Among 14 crystals that contain cobalt, which has a maximum zone-centre phonon frequency without LO shift of 261.72 cm⁻¹, within 9.00 cm⁻¹? We calculate the maximum zone-centre phonon frequency without LO shift for one candidate after another with PET-OMat-S in UPET. For each candidate, the mean nearest-neighbour distance from earlier calculations is:

| candidate | structure | mean nearest-neighbour distance (Å) |
|---|---|---|
| CoNi2Pt | C2/m | 2.5191 |
| TiAlCo | P3m1 | 2.5086 |
| CoCu | Amm2 | 2.4686 |
| Al3CoCuPt | P4mm | 2.5535 |
| Co2Ni3Ru3 | P-4m2 | 2.5537 |
| CrCo3Si4 | R3 | 2.3003 |
| TiNbAl2Co4 | P4/mmm | 2.5510 |
| KCo2Hg9 | P6/mmm | 2.8524 |
| InFeCo2 | Heusler | 2.5862 |
| CoNiPt | Imm2 | 2.5663 |
| Co2Pd4Si3 | Amm2 | 2.3615 |
| CoRuWMo | Pmmm | 2.6916 |
| Nb2CoCuSn2 | P3m1 | 2.6287 |
| Co3PtSi4 | Pm | 2.3010 |

For crystals that contain cobalt, earlier results indicate that the maximum zone-centre phonon frequency without LO shift is mostly lower where the mean nearest-neighbour distance is larger. The choice of candidates follows this trend.

Start with InFeCo2. The result is 231.36 cm⁻¹. The result is below target, so a smaller mean nearest-neighbour distance is called for. CoNi2Pt has 2.5191 Å and comes out at 256.48 cm⁻¹. Since this agrees with the target 261.72 cm⁻¹, the crystal sought has been found.